The question here is at which share of Se replaced by S the band gap of Ga2TeSe (single layer) reaches 1.021 eV, within 0.020 eV. We answer it with PBE+D3(BJ) calculations in VASP 6.6.1. All geometries were relaxed with PBE beforehand. Only a fixed set of settings is available for runs, namely 0, 33.3, 66.7 and 100 %.

We start at 100 % and get 0.911 eV.

The first run already used the setting at one end of the range, and the result came out too low. That leaves only the settings on one side, so the next run uses 66.7 %, which gives 1.021 eV. The target of 1.021 eV is met within the tolerance, and the search ends here.